For BAs (zinc blende), the biaxial strain in the (001) plane giving a lattice thermal conductivity at 300 K of 1125.8 W/(m K), to within 9.0 W/(m K), was sought through a series of calculations with PBEsol in GPAW 26.7.0. The runs were restricted to the following settings: -1.5, 0, +1.5 and +3 %.

A first calculation at -1.5 % yielded 1213.0 W/(m K). At the outermost setting, the first run had returned a value above the target. The search continued on the one remaining side with 0 %, which gave 1172.0 W/(m K).

A straight line through the last two runs reached the target at about +1.7 %. The nearest available setting, +1.5 %, gave 1128.5 W/(m K). This met the tolerance, and the search stopped after three runs.